### Selecting from films that contain oxygen by target electron affinity

This brief searches 9 films that contain oxygen for an electron affinity of 4.2 eV within 0.1 eV. Candidates are calculated one by one with MS2 in VASP. All structures were relaxed with r2SCAN before these calculations.

Below is the band gap of each candidate, taken from earlier calculations.

| candidate | crystal structure | film | band gap (eV) |
|---|---|---|---|
| ZrGeO4(001) | I4_1/a | 5.3 Å | 4.0 |
| Zn2SnO4(010) | Pbam | 14.6 Å | 1.5 |
| KAlMo2O8(10-10) | P-3m1 | 9.7 Å | 0.7 |
| Ca2PbO4(010) | Pbam | 9.7 Å | 1.8 |
| MgO(110) | zinc blende | 11.4 Å | 3.1 |
| TaVO5(010) | P2_1/m | 9.3 Å | 1.4 |
| SiO2(100) | P4_12_12 | 7.6 Å | 6.1 |
| Al2O3(100) | C2/m | 11.6 Å | 4.9 |
| SiGeO4(010) | Cmmm | 9.2 Å | 2.5 |

Among films that contain oxygen, a larger band gap has mostly gone with a smaller electron affinity in earlier results. The choice follows this.

1. First comes Ca2PbO4(010). Its electron affinity is 3.3 eV.
2. That is too low. The next candidate has a smaller band gap: KAlMo2O8(10-10) (0.7 eV), which gives 5.9 eV.
3. A linear estimate from the last two results places the target near a band gap of 1.4 eV. The closest remaining candidate is TaVO5(010), at 1.4 eV, which gives 5.1 eV.
4. Too high, so the search moves to a larger band gap and takes Zn2SnO4(010), with 1.5 eV. The result is 4.7 eV.

Search closed without a match. On the results so far and the rule guiding the search, the wanted crystal should have a band gap between 1.5 eV and 1.8 eV, but none of the untried candidates falls within that range. The nearest result was that of Zn2SnO4(010), at 4.7 eV.